Finding the strain along [001] under uniaxial stress that gives TeSe3 (P4/mmm) a chosen mean nearest-neighbour distance

For TeSe3 (P4/mmm), we look for the strain along [001] under uniaxial stress at which the mean nearest-neighbour distance comes to 2.885 Å, within 0.001 Å. Each run is a calculation with r2SCAN in VASP. Calculations are available only at the following settings: -0.8, 0, +0.8 and +1.6 %.

We start at +1.6 % and obtain 2.879 Å. Since the first run already sat at one end of the range of settings and its value was too low, the remaining candidates all lie on one side of it. Of these, +0.8 % comes next, and it gives 2.886 Å.

This is within the tolerance of the target, so the search ends here. If we interpolate between the runs, exactly 2.885 Å corresponds to about +0.914 %.